Target band gap within crystals that contain oxygen

Target: a band gap of 6.4 eV, within 0.1 eV, among 11 crystals that contain oxygen. Candidates are run one by one with vdW-DF-cx in SIESTA. Structures were relaxed beforehand with HSE06. Each candidate's mean atomic mass is known beforehand, as listed below.

| candidate | mean atomic mass (u) |
|---|---|
| Al2O3 (R-3c) | 20.39 |
| CaPb2O5 (C2/c) | 66.81 |
| Ga2O3 (Pbcn) | 37.49 |
| Ba2CuP2O8 (C2/m) | 40.63 |
| Zr2HfTiO8 (Cmm2) | 44.73 |
| CaSn2O5 (C2/c) | 44.69 |
| TiO2 (Pnma) | 26.62 |
| Ba2LaRuO6 (P-1) | 61.06 |
| Ba2LuRuO6 (Fm-3m) | 64.67 |
| La2MgTiO6 (R-3) | 44.60 |
| Rb2KNb3O9 (P3m1) | 42.18 |

Earlier results for crystals that contain oxygen show that those with a higher mean atomic mass mostly have a smaller band gap. This guides the choice here.

1. For TiO2, the first candidate, the result is 2.6 eV.
2. Below the target. A lower mean atomic mass is tried with Al2O3 (20.39 u), which gives 6.3 eV.

This is the crystal the search was for, and no further candidate is checked.